## Density across a set of crystals that contain tungsten

The aim is to find, among 17 crystals that contain tungsten, one with a density of 9.032 g/cm³ within 0.100 g/cm³. Candidates are calculated one after the other with rVV10 in the unnamed code. Each candidate's mean atomic mass is known beforehand and is given here.

```
candidate            mean atomic mass (u)
WMoSe4 (P3m1)                        99.3
WMo3O12 (Pm)                         41.5
WS2 (Pnma)                           82.7
Pt2WSnS8 (Cm)                        79.1
Nb2WMoSe4S4 (Pm)                     75.8
NbWS4 (P-6m2)                        67.5
TaWMoS6 (Cm)                         72.6
W2TeSe3 (Cm)                        122.0
WSnSeS3 (P3m1)                       79.6
TiW3O8 (P2/m)                        60.6
Re2W2Te7Se (P3m1)                   142.7
TaWSeS3 (P3m1)                       90.0
Zr3WSe6S2 (P3m1)                     83.0
Ti2WTe2Se2S2 (P3m1)                  84.1
TaW3Se2S6 (P3m1)                     90.2
TiWTe2S2 (P3m1)                      91.8
PtWSe4 (P3m1)                       115.8
```

Since earlier results for crystals that contain tungsten mostly pair a higher mean atomic mass with a higher density, the candidates are chosen accordingly.

For the first candidate, Nb2WMoSe4S4, the density comes out as 6.062 g/cm³.

Being below the target, this calls for a higher mean atomic mass. Re2W2Te7Se, at 142.7 u, gives 9.046 g/cm³.

This crystal meets the target of 9.032 g/cm³ within the tolerance, and the search stops.